We seek a crystal among 15 crystals that contain phosphorus with a maximum zone-centre phonon frequency without LO shift of 408 cm⁻¹, within 20 cm⁻¹. The maximum zone-centre phonon frequency without LO shift is computed for one candidate at a time. The calculations use r2SCAN in the unnamed plane-wave code.

From earlier calculations we have the following bulk moduli.

```
candidate,bulk modulus (GPa)
Al3AsP2 (Imm2),85.5
Ga4SbAsP2 (Pm),72.2
CuSi2P3 (Imm2),105.5
In2SbP (R-3m),65.6
AgPO3 (Fd-3m),233.4
AlInP2 (P-4m2),79.1
Al2AsP (R3m),82.8
Al3As2P (I-4m2),80.6
InBPN (P3m1),137.2
B2PN (P-4m2),231.1
K3PSe2S2 (Fmm2),18.1
In3AsPN (P3m1),73.8
In2AsP (Pm),62.8
GaAlP2 (P-4m2),89.2
MoP2 (Cmc2_1),181.8
```

For crystals that contain phosphorus, bulk moduli and maximum zone-centre phonon frequencies without LO shift mostly rise together in earlier results. So a higher bulk modulus points to a higher maximum zone-centre phonon frequency without LO shift. The choice follows this rule.

B2PN is calculated first. Its maximum zone-centre phonon frequency without LO shift is 921 cm⁻¹. Too high. The next candidate needs a lower bulk modulus. We take Al3As2P, at 80.6 GPa. The result is 434 cm⁻¹. A straight line through the last two results puts the target at a bulk modulus of about 72.6 GPa. Among those left, Ga4SbAsP2 comes nearest, at 72.2 GPa. It gives 355 cm⁻¹. The result lies below the target. So we move to a higher bulk modulus. AlInP2, with 79.1 GPa, gives 413 cm⁻¹. This crystal meets the target of 408 cm⁻¹. The search stops here.